The question is which share of Be replaced by Cu brings the lattice parameter a of BeS (zinc blende) to 5.14 Å, within 0.02 Å. Calculations with r2SCAN in the unnamed plane-wave code answer it. The set of possible settings is limited to 0, 25, 75 and 100 %.

The search starts at 0 %. The result is 4.87 Å. The first setting lay at the edge of the range. The resulting value was too low. The search could only continue in one direction. It continued with 25 %. The value there is 4.95 Å. Fitting a straight line to the last two points puts the target at about 84 %. The run at 75 %, the nearest option, gives 5.09 Å. The linear estimate from the last two runs is about 93 %. The closest setting on offer is 100 %. The result is 5.17 Å. The results for 75 % and 100 % straddle 5.14 Å. These settings are neighbours. Neither result is close enough. 100 % gives the nearest value, 5.17 Å. A straight line between the two results meets the target near 91 %.